At which pressure does the minimum optical phonon frequency of ScB2 (P6/mmm) come to 420 cm⁻¹? We accept results within 1 cm⁻¹. The calculations use PBE in GPAW 26.7.0. The runs are limited to 0, 1.5, 3 and 6 GPa.

At 0 GPa, the first run gives 415 cm⁻¹. The search started at one end of the range, and the result was too low. That leaves only the settings on one side. I chose 1.5 GPa for the next run. The result was 420 cm⁻¹. That is close enough to the target of 420 cm⁻¹. The search stops here.